We searched 9 films with (11-20) faces for one with an electron affinity of 3.740 eV, within 0.020 eV, computing the electron affinity of each candidate in turn with PBEsol+D3(BJ) in VASP 6.6.1. We took structures that had already been relaxed with PBEsol.

The table below lists the band gap of each candidate, as known from earlier calculations.

| candidate | crystal structure | film | band gap (eV) |
|---|---|---|---|
| HgCdTe2(11-20) | P3m1 | 9.2 Å | 1.2 |
| GaInBiAs(11-20) | R3m | 11.0 Å | 0.3 |
| InBAsP(11-20) | P3m1 | 7.4 Å | 0.7 |
| In2AsN(11-20) | P3m1 | 7.7 Å | 0.4 |
| Na2Li2TeSe(11-20) | R3m | 7.1 Å | 2.2 |
| MgZnSe2(11-20) | R3m | 10.2 Å | 2.1 |
| AlGaAsN(11-20) | P3m1 | 10.6 Å | 0.3 |
| GeSn(11-20) | P3m1 | 6.5 Å, H-capped | 0.9 |
| ZnSiN2(11-20) | P3m1 | 9.1 Å | 1.1 |

Among films with (11-20) faces, a larger band gap has mostly gone with a smaller electron affinity in earlier results, and this guides which candidate to try.

1. A first calculation for ZnSiN2(11-20) yields an electron affinity of 4.089 eV.
2. Too high, so a larger band gap was needed next. HgCdTe2(11-20), with a band gap of 1.2 eV, yields 4.039 eV.
3. Since the result is too high, we chose MgZnSe2(11-20), whose band gap is larger at 2.1 eV, and obtained 3.755 eV.

This is within the tolerance, so the crystal sought has been found after three runs.